## Choice of pressure for a set mean nearest-neighbour distance of Mg (hcp)

The question is at which pressure the mean nearest-neighbour distance of Mg (hcp) reaches 3.116 Å, within 0.008 Å. Calculations with r2SCAN in GPAW answer it. Runs are available only at the following settings: 0, 2, 4 and 8 GPa.

Starting at 0 GPa gives a value of 3.165 Å. The value so far is too high. It is known that pressure usually brings the atoms closer together. The next setting is chosen on the side this points to. That setting is 2 GPa. It gives 3.117 Å. This value counts as a match for the target of 3.116 Å. The search ends here.